# Screen of films that contain arsenic by ionisation energy

The target is an ionisation energy of 4.798 eV, with a tolerance of 0.030 eV, among 14 films that contain arsenic. Each candidate is calculated in turn with PBE in VASP.

For each candidate, the mean nearest-neighbour distance is already known from earlier calculations:

```
candidate,crystal structure,film,mean nearest-neighbour distance (Å)
GaIn2As3(100),Imm2,8.5 Å,2.5449
Ga6As5P(010),Cm,12.1 Å,2.4355
GaIn5As6(010),Cm,13.0 Å,2.6013
Ga4CdAs4Se(11-20),R3m,6.2 Å,2.4825
Al5B5As2N8(11-20),–,"7 Å, As at the surface",1.6651
GaIn2SbAs2(010),Imm2,19.6 Å,2.5918
Al4SbAs3(11-20),R3m,6.2 Å,2.4952
Ga5Sb2As3(100),C2,18.8 Å,2.5459
AlGaAsN(11-20),P3m1,5.4 Å,2.0154
AlGaIn2As4(010),Cm,6.3 Å,2.5286
GaInAsP(11-20),R3m,4.1 Å,2.4095
CdSiAs2(11-20),–,"8 Å, As at the surface",2.4091
Al2GaAs2P(010),Imm2,6.0 Å,2.4175
In2AsN(11-20),P3m1,7.9 Å,2.2632
```

Earlier results for films that contain arsenic show that those with a larger mean nearest-neighbour distance mostly have a lower ionisation energy. This guides the choice of candidates.

A first calculation for Al4SbAs3(11-20) yields an ionisation energy of 5.129 eV. With the result too high, GaIn5As6(010) follows, having a larger mean nearest-neighbour distance of 2.6013 Å. It gives 4.812 eV. This is the crystal that was looked for, so the search ends here.